The question is at which biaxial strain in the (0001) plane the band gap of Sc2GaInO6 (P-3m1) reaches 1.95 eV, within 0.03 eV. We answer it with PBEsol calculations in SIESTA. The settings we can actually compute are -2, -1, 0, +1 and +2 %, and no others.

Starting from 0 %, we obtain 2.10 eV. That is too high. One run does not tell us which way to go, so we try +1 % next and get 1.95 eV. This is close enough to 1.95 eV, within the tolerance. The search ends after two runs.